The maximum zone-centre phonon frequency without LO shift of 9 crystals that contain tin is calculated one by one with MACE-MPA-0 (MACE 0.3.16) until one reaches 652 cm⁻¹ within 20 cm⁻¹.

Mean nearest-neighbour distance for each candidate, from earlier calculations:

| candidate | structure | mean nearest-neighbour distance (Å) |
|---|---|---|
| Si2GeSnTe8 | P3 | 2.581 |
| K2HgSnBr6 | P4/mmm | 3.060 |
| ZnSnP2 | I-42d | 2.443 |
| Nb6ZnSn | Pm-3 | 2.668 |
| Zr4Hf3Sn | Pmm2 | 3.119 |
| Sn3N4 | P6_3/m | 2.047 |
| Ge3Sn | Cmmm | 2.713 |
| CoNi2Cu3Sn2 | Pm | 2.604 |
| Sn6SeS5 | P-3m1 | 2.939 |

Among crystals that contain tin, those with a larger mean nearest-neighbour distance have mostly had a lower maximum zone-centre phonon frequency without LO shift in earlier results, so the search uses mean nearest-neighbour distance as a guide.

The first candidate, Ge3Sn, gives 158 cm⁻¹.

To bring the result up, ZnSnP2 is calculated next, with a smaller mean nearest-neighbour distance of 2.443 Å. It gives 324 cm⁻¹.

Below target, so smaller mean nearest-neighbour distance next: Sn3N4, mean nearest-neighbour distance 2.047 Å, gives 705 cm⁻¹.

Result of the search: none. The target was 652 cm⁻¹, and the results together with the guiding rule narrowed the mean nearest-neighbour distance of the wanted crystal to the range 2.047 Å to 2.443 Å. The untried candidates all lie outside it. Of the three runs made, the one for Sn3N4 came nearest, with 705 cm⁻¹.